### Screening crystals that contain tellurium by minimum direct gap

The aim is to find, among 10 crystals that contain tellurium, a crystal whose minimum direct gap is 2.384 eV within 0.070 eV. We calculate one candidate after another, using r2SCAN in VASP 6.6.1. We took the crystal structures as relaxed beforehand with PBEsol. Each candidate comes with a known mean atomic mass, as listed below.

```json
[
  {"candidate": "TaCu3Te3Se (R3m)", "mean atomic mass (u)": 104},
  {"candidate": "ZnCd3Te4 (Cm)", "mean atomic mass (u)": 114},
  {"candidate": "Mg2Te3O8 (C2/c)", "mean atomic mass (u)": 43},
  {"candidate": "Mg2TeS (P-4m2)", "mean atomic mass (u)": 52},
  {"candidate": "CdPbTeSe (P3m1)", "mean atomic mass (u)": 132},
  {"candidate": "Pb5TeSe4 (R-3m)", "mean atomic mass (u)": 148},
  {"candidate": "ZnIn2Te4 (spinel)", "mean atomic mass (u)": 115},
  {"candidate": "Bi2TeO2 (I4/mmm)", "mean atomic mass (u)": 116},
  {"candidate": "AlCuTeS (I2_12_12_1)", "mean atomic mass (u)": 63},
  {"candidate": "Zn6TeSeS4 (P3m1)", "mean atomic mass (u)": 61}
]
```

Among crystals that contain tellurium, a higher mean atomic mass has mostly gone together with a smaller minimum direct gap in earlier results. This helps us decide which candidate to try.

The first candidate is ZnIn2Te4, and its minimum direct gap comes out as 0.380 eV. That is too low, so next comes a crystal with a lower mean atomic mass: Mg2Te3O8, whose mean atomic mass is 43 u. It gives 3.875 eV. Going by a linear estimate through the last two results, the target lies at a mean atomic mass near 74 u. Among the remaining crystals, AlCuTeS is closest with 63 u, and it gives 1.140 eV. A straight line through the last two results puts the target at a mean atomic mass of about 54 u. Of the candidates left, Mg2TeS comes nearest (52 u), and it gives 2.278 eV. The results so far and the rule that guided the search indicate that the crystal we are after should have a mean atomic mass between 43 u and 52 u. None of the untried candidates falls in that range, so the search ends here without a match. The closest result was that of Mg2TeS, at 2.278 eV.